## Screening crystals of two elements by longitudinal speed of sound

The task is to find, among 16 crystals of two elements, a crystal with a longitudinal speed of sound of 7.855 km/s, to within 0.200 km/s. Each candidate is calculated separately with AM05 in SIESTA.

Below, the candidates are listed with their known mean atomic mass.

| candidate | mean atomic mass (u) |
|---|---|
| PbSe (rock salt) | 143.09 |
| GeO2 (rutile) | 34.88 |
| GaAs (wurtzite) | 72.32 |
| CdS (wurtzite) | 72.23 |
| BP (zinc blende) | 20.89 |
| La2O3 (P-3m1) | 65.16 |
| WN2 (P6_3/mmc) | 70.62 |
| InN (wurtzite) | 64.41 |
| NaPb3 (Cu3Au type) | 161.15 |
| AlRh (CsCl type) | 64.95 |
| SrMg (CsCl type) | 55.96 |
| AlP (zinc blende) | 28.98 |
| CsAu (CsCl type) | 164.94 |
| AuPt3 (Cu3Au type) | 195.55 |
| NbO (Pm-3m) | 54.45 |
| ZrO2 (P4_2/nmc) | 41.07 |

For crystals of two elements, earlier results link a higher mean atomic mass to a lower longitudinal speed of sound in most cases. The choice of candidates follows this rule.

The first candidate is CsAu. Its longitudinal speed of sound comes out as 1.862 km/s. This is too low, so the next candidate has a lower mean atomic mass: ZrO2, with 41.07 u. It gives 7.080 km/s. The last two results, joined by a straight line, point to a mean atomic mass near 22.67 u. Running BP, whose mean atomic mass of 20.89 u is the nearest among those left, gives 11.289 km/s. Drawing a straight line through the last two results gives a mean atomic mass of about 37.35 u for the target. Next, then, is GeO2 (34.88 u), with 7.735 km/s. The search ends with this crystal, which meets the target after four runs.